Target: a Debye temperature of 320.46 K within 8.00 K, among 9 crystals that contain cadmium. Each candidate was calculated individually with SevenNet-0 using SevenNet.

For each candidate, the volume per atom is available from earlier calculations and is given in the following table.

| candidate | structure | volume per atom (Å³) |
|---|---|---|
| AlGa3Cd2S8 | C2 | 23.6 |
| MgZnCd2O4 | P-4m2 | 14.6 |
| ZnCd6Hg3Te8Se2 | C2 | 34.5 |
| Mg3CdH8 | Cmmm | 10.2 |
| CaZn6CdS8 | P-42m | 22.2 |
| MgCd4O5 | Cm | 16.0 |
| CdO | wurtzite | 17.0 |
| Mg2Zn3Cd2O7 | R3m | 13.6 |
| Cd2TeSe | P3m1 | 33.1 |

Earlier results for crystals that contain cadmium show that those with a larger volume per atom mostly have a lower Debye temperature. This trend guided the choice of candidates. For Mg3CdH8, the first candidate, the calculated Debye temperature is 397.19 K. The result is too high. The next candidate, CdO, has a larger volume per atom (17.0 Å³) and gives 224.27 K. A straight line through the last two points reaches the target at a volume per atom of about 13.2 Å³. Among the candidates not yet calculated, Mg2Zn3Cd2O7 (13.6 Å³) is closest and yields 347.61 K. A straight line through the last two results puts the target at a volume per atom of about 14.3 Å³. Of the remaining candidates, MgZnCd2O4 (14.6 Å³) comes nearest and gives 316.92 K. The result matches the target of 320.46 K within the tolerance, so this is the crystal sought.